The task is to find, among 10 crystals that contain selenium, a crystal with a band gap of 1.7 eV. The tolerance is 0.1 eV. The calculations use GLLB-SC in GPAW, one candidate at a time. The structures used here were not relaxed with the same method. Their relaxation had been done with r2SCAN.

We know the mean atomic mass of each candidate in advance. The table shows these values.

| candidate | mean atomic mass (u) |
|---|---|
| SnPb2Te2Se (Cm) | 145 |
| Zn4SeS3 (Cm) | 55 |
| Zn4Cd4Te5Se3 (Pm) | 99 |
| Mg2Pb2Te3Se (Fmm2) | 116 |
| Cd5SeS4 (Cm) | 77 |
| Cd3TeSe2 (Cmc2_1) | 104 |
| Pb4Se3S (R-3m) | 137 |
| MgZnCdTeSe2 (Cmc2_1) | 81 |
| SiSe2 (P6_222) | 62 |
| GeSeS (I2_12_12_1) | 61 |

For crystals that contain selenium, earlier results link mean atomic mass and band gap. When the mean atomic mass is higher, the band gap is mostly smaller. This guides the search.

1. The first crystal tried is SnPb2Te2Se. The result is 0.9 eV.
2. The value lies below the target. So the next candidate should have a lower mean atomic mass. We take Mg2Pb2Te3Se, whose mean atomic mass is 116 u. The result is 1.7 eV.

The value meets the target of 1.7 eV. The search ends with this crystal.